### Screening of crystals of space group C2/m for a chosen effective electron mass

The question is which of 11 crystals of space group C2/m has an effective electron mass of 0.218 mₑ, within 0.040 mₑ. The effective electron mass is calculated with PBE in VASP, one candidate at a time.

For each candidate, the band gap was calculated earlier. The table below collects these values.

```
candidate,band gap (eV)
K4NaCl5,5.0
KAu3S2,1.2
Na5LiF6,6.3
Sr2HfSnO6,3.8
NaZr2BiO6,3.3
Ba2TaBiO6,2.5
Cs4LiAgBi2,0.6
LiAg3Cl4,1.5
YScInN3,0.9
LaLuO3,3.9
Mg2Zn3O5,1.6
```

For crystals of space group C2/m, earlier results link the band gap to the effective electron mass. A larger band gap mostly means a larger effective electron mass. Candidates are chosen accordingly.

Run 1: Sr2HfSnO6. Result: 0.386 mₑ. The value lies above the target. So the next candidate should have a smaller band gap. NaZr2BiO6 is chosen, at 3.3 eV. Its result is 1.548 mₑ. NaZr2BiO6 did not bring the result closer. The band gap is only a rough guide. Since the value is too high, Cs4LiAgBi2 follows. Its band gap of 0.6 eV is smaller. The calculation gives 0.178 mₑ. This crystal is the one sought. The search ends after three runs.